Which of 12 crystals that contain oxygen has an effective electron mass of 0.261 mₑ, within 0.040 mₑ? To answer this, the effective electron mass is calculated for one candidate at a time with AM05 in SIESTA 5.4.2. The calculations start from structures previously relaxed with PBE. Each candidate's band gap, from earlier calculations, appears in the table below.

| candidate | structure | band gap (eV) |
|---|---|---|
| MgZnCd2O4 | P3m1 | 0.4 |
| NaLiTa2O6 | R3 | 3.2 |
| AlGaO3 | R3 | 3.5 |
| Si2CO6 | C222 | 5.8 |
| Zr2HfSiO8 | Cmmm | 2.3 |
| Zr3HfO8 | P1 | 3.7 |
| HfSi2O6 | C222 | 5.0 |
| SiGe3O8 | Cmmm | 1.6 |
| LaLuAl2O6 | I-42m | 3.8 |
| Mg2ZnCdO4 | P4mm | 0.5 |
| LaYAl2O6 | R32 | 4.5 |
| Mg2ZnGeO4 | P4mm | 0.7 |

Previous results show a trend within crystals that contain oxygen: a larger band gap mostly goes with a larger effective electron mass. The search uses this to choose.

The search starts with LaLuAl2O6, whose effective electron mass is found to be 0.727 mₑ. The value is above the target. Moving to a smaller band gap, the search turns to SiGe3O8 (1.6 eV), which gives 0.258 mₑ. That crystal meets the target of 0.261 mₑ, and the search stops here.